Using PBEsol in Quantum ESPRESSO 7.5, I searched for the share of Sr replaced by Pb at which SrSe (rock salt) has a longitudinal speed of sound of 4.09 km/s, with a tolerance of 0.07 km/s. In practice, runs were possible at the following settings and no others: 0, 25, 50, 75 and 100 %.

I started at 75 %, which gives 3.44 km/s. As the value is too low and the right direction is not yet known, the next run was at 100 %. It gives 3.33 km/s. The value moved away from the target, so 50 %, on the opposite side, was tried next and gives 3.62 km/s.

The value moved towards the target without reaching it, so 25 % was tried next and gives 3.89 km/s. A straight line through the last two runs reaches the target at about 6 %. The nearest available setting is 0 %, which gives 4.26 km/s. Although 4.09 km/s falls between the results for the adjacent settings 0 % and 25 %, neither result is within the tolerance, so no suitable setting was found. The best available is 0 %, which gives 4.26 km/s. A linear estimate between the two places the target at about 11 %.

All the calculations mentioned so far are collected in the table below, in chronological order.

| share replaced (%) | longitudinal speed of sound (km/s) |
|---|---|
| 75 | 3.44 |
| 100 | 3.33 |
| 50 | 3.62 |
| 25 | 3.89 |
| 0 | 4.26 |